Sought: the pressure at which Al12NiAgRh2 (I4/mmm) has a lattice parameter a of 3.98 Å, within 0.01 Å. Calculated with MACE-MPA-0 in MACE. The available settings are limited to 0, 2, 4, 6 and 8 GPa.

First run at 8 GPa: 3.96 Å. The value so far is too low. Since pressure usually shortens the lattice parameters, the next run uses 6 GPa, which gives 3.98 Å. That is close enough to the target, so the search stops here.